The question here is at which pressure the mean nearest-neighbour distance of Al2PN (P3m1) reaches 1.9909 Å, within 0.0020 Å. Calculations with LDA in GPAW answer it. One thing to be aware of is that the setting cannot be varied freely. Runs are possible at 0, 2.5, 5 and 7.5 GPa and at no other values.

A first run at 0 GPa gives 2.0124 Å.

The current result is too high, and pressure usually brings the atoms closer together. Putting those two together, the next setting to try was 2.5 GPa. It gave 2.0017 Å.

Drawing a straight line through the last two results puts the target at roughly 5.0 GPa. The closest setting I could use is 5 GPa, and it gives 1.9915 Å.

That is within the tolerance, so the search stops here.